This section determines the biaxial strain in the (001) plane for which SiGe5N8 (Pm) attains a mean nearest-neighbour distance of 1.797 Å, to within 0.002 Å, using PET-OMat-S calculations in UPET 0.3.1. Runs can be carried out only at -3, -1.5, 0, +1.5 and +3 %, so the answer has to be found among these settings.

The initial run is made at 0 % and gives 1.819 Å.

So far the value is too high. Since stretching a crystal usually moves its atoms apart, the next setting should lie on the side that corrects this, and −1.5 % was chosen. It gave 1.808 Å.

The last two runs define a straight line that crosses the target at about −3.0 %. Of the available settings, −3 % is closest, and it yields 1.798 Å.

This is close enough to the target to end the search, which took three runs in total.

The following table gathers the runs described above and gives them in the order in which they were done.

```
strain (%)  mean nearest-neighbour distance (Å)
0                                         1.819
−1.5                                      1.808
−3                                        1.798
```